We next determine the strain along [111] under uniaxial stress that gives ZrN (rock salt) a volume per atom of 11.88 Å³, within 0.01 Å³, through a series of PBEsol calculations in Quantum ESPRESSO. Runs are available at 0, +1, +2 and +3 % and at no other settings.

At 0 %, the starting point, the result is 11.79 Å³.

The value so far is too low. Since stretching a crystal usually gives it more volume, the next run moved to +2 %, which gave 11.88 Å³. This is close enough to 11.88 Å³ to satisfy the tolerance, and the search stops at this point.